For Sr3ZrTi2O9 (P-3m1), the goal is a volume per atom of 12.30 Å³ within 0.02 Å³, and PBEsol calculations in VASP are used to find the biaxial strain in the (11-20) plane that achieves it. Only the settings -1.5, -0.75, 0, +0.75 and +1.5 % were available for the calculations, and any answer must be drawn from them.

At 0 %, the initial run gives 12.55 Å³. The value so far was too high. Because stretching a crystal usually gives it more volume, the next run used -0.75 %, which gave 12.43 Å³. Following a linear estimate of about -1.56 % from the last two runs, we take the closest available setting, -1.5 %, which gives 12.31 Å³. This lies within the tolerance, so the search ends here.